Target: an effective electron mass of 0.238 mₑ within 0.005 mₑ, among 9 crystals that contain bismuth. Each candidate is calculated in turn with r2SCAN+D3(BJ) in VASP 6.6.1. The table lists the band gap of each candidate, as obtained in earlier calculations.

```
candidate	structure	band gap (eV)
BiSbTe2Se	R3m	0.3
Bi4Te3S3	R3m	0.6
BiBrO	P4/nmm	2.5
BiSbSe2S	P2/m	0.3
BiAsTe2Se	R3m	0.4
Bi4TeSe3S2	Cm	0.6
Bi2S3	C2/m	1.0
Bi5SbS9	Cm	0.9
Bi4Sb4TeSe5S6	Pm	0.4
```

For crystals that contain bismuth, earlier results link a larger band gap mostly to a larger effective electron mass. The search uses this to choose candidates.

1. Starting with BiBrO gives 0.368 mₑ.
2. To bring the value down, Bi2S3 with a smaller band gap (1.0 eV) is calculated next: 0.267 mₑ.
3. The result is too high, so Bi4Te3S3 follows, with a smaller band gap of 0.6 eV. It yields 0.241 mₑ.

The result is within the tolerance, and this crystal is the one sought.